The biaxial strain in the (001) plane at which AlH3O3 (P2_12_12_1) has an in-plane stress of -2.632 GPa (tolerance 0.500 GPa) is determined from a series of PBE calculations with VASP. Calculations are available only at -2, -1, +1 and +2 %.

An initial calculation at -2 % gives -5.378 GPa.

It is known that more stretching needs more tensile stress. As the value so far is too low, the search continued with -1 %. The result was -2.537 GPa. This satisfies the tolerance for the target value -2.632 GPa, and the search ends after two runs.